## Identification of a crystal with a specified Young's modulus among crystals of space group Pc

The aim is to identify which of 11 crystals of space group Pc has a Young's modulus of 101 GPa within 8 GPa. Candidates are calculated one after another with PET-MAD-S 1.6 in UPET 0.3.1. The formation energy of each candidate, known from earlier calculations, is listed below.

| candidate | formation energy (eV/atom) |
|---|---|
| Mg2SiGeN4 | -1.08 |
| HfTiSe4 | -1.21 |
| TaNbP2 | -1.06 |
| Zn2GeSnN4 | -0.25 |
| ZrWS4 | -1.01 |
| Al2CuAgSe4 | -0.74 |
| TaNbN2 | -1.33 |
| AlGaCu2Te4 | -0.40 |
| ZrWTe4 | -0.27 |
| Mg2GeSnN4 | -0.64 |
| CdCu2SnSe2S2 | -0.50 |

Earlier results for crystals of space group Pc show that those with a higher formation energy mostly have a lower Young's modulus. This is used to guide the choice of candidates. The calculation of Al2CuAgSe4 is carried out first and gives 59 GPa. A lower formation energy is sought in the next candidate because the last result lies below the target. This leads to TaNbP2, with -1.06 eV/atom, which gives 250 GPa. The last result exceeds the target. A candidate with a higher formation energy is therefore calculated: ZrWS4 (-1.01 eV/atom), which yields 101 GPa. This crystal is therefore accepted as the one looked for, and the search is concluded.